We seek the biaxial strain in the (001) plane that brings the mean nearest-neighbour distance of SnSb (rock salt) to 3.0245 Å, within 0.0010 Å, using PET-OMAD-S calculations in UPET. Restriction: the setting is limited to 0, +1, +2 and +3 %.

First result, at 0 %, is 3.0412 Å. Since the first run already sat at an end of the range and came out too high, every remaining candidate lies on one side of it. Next: +1 %. Result: 3.0328 Å. By a straight line through the last two points, the target lies at about +2.0 %. Next run at +2 %, the nearest possible setting, gives 3.0241 Å. This is within the tolerance, and the search ends.